Selecting from crystals that contain arsenic by estimated Vickers hardness

Which of 9 crystals that contain arsenic has an estimated Vickers hardness of 3.3 GPa, within 0.1 GPa? We calculated the estimated Vickers hardness with MACE-MPA-0 in MACE, one candidate at a time.

Earlier calculations provide the volume per atom for all candidates. The table lists them.

```
candidate       structure  volume per atom (Å³)
Al2GaIn3Sb3As3       Pmm2                 29.55
AlIn2As2P            P3m1                 26.37
Ga2In4AsP5             Cm                 25.17
GaIn4Sb3As2           R3m                 32.28
Al2GaSb2As             Cm                 27.50
In3SbAs2             Imm2                 31.77
GaIn5As4N2             P1                 23.11
In6As5P                Cm                 29.15
Ga3In2As5            Imm2                 26.11
```

The choice of candidates followed a trend from earlier results for crystals that contain arsenic. In these, the estimated Vickers hardness mostly falls as the volume per atom rises.

Ga2In4AsP5 was calculated first. It gives 4.7 GPa. The value is too high. The next candidate, GaIn4Sb3As2, has a larger volume per atom of 32.28 Å³ and gives 2.9 GPa. A straight line through the last two results points to a volume per atom near 30.70 Å³. The nearest candidate left is In3SbAs2 (31.77 Å³), and it gives 2.7 GPa. In3SbAs2 does not follow the rule of thumb, since its result lies further from the target. The volume per atom is not the only factor. To raise the result, we chose In6As5P, whose volume per atom is smaller (29.15 Å³). This gives 3.3 GPa. The result is within the tolerance, so the search ends with this crystal after four runs.